## Searching crystals of space group Cm for a given mean nearest-neighbour distance

The question is which of 10 crystals of space group Cm has a mean nearest-neighbour distance of 2.51 Å, within 0.03 Å. The mean nearest-neighbour distance is calculated with MACE-MPA-0+D3(BJ) in MACE, for one candidate at a time. The mean atomic mass is already known for all candidates. It is given in the table below.

```
candidate    mean atomic mass (u)
Mg2Al3GaO8                     23
GaIn4Sb3As2                   104
WSeS                           98
Y7AlN8                         48
Li4Sn2S5O                      37
Al2GaSb2P                      66
GaAlAs2                        62
GaIn3S4                        68
HgCdTe2                       142
Li4Sn2SO5                      31
```

Earlier results for crystals of space group Cm show that those with a higher mean atomic mass mostly have a larger mean nearest-neighbour distance. This guides the choice.

1. The first candidate is Mg2Al3GaO8. Its mean nearest-neighbour distance comes out as 1.91 Å.
2. The value is too low. So the search moves to a higher mean atomic mass. The next candidate is GaIn4Sb3As2 (104 u), which gives 2.64 Å.
3. By a linear estimate, the target needs a mean atomic mass of about 90 u. Among the remaining crystals, WSeS is closest (98 u). It gives 2.46 Å.

No crystal met the target. The search rule and the computed values together suggest a mean atomic mass of 98 u to 104 u. Every untried candidate lies outside this range. In total, three runs were made. The closest result was 2.46 Å, obtained for WSeS.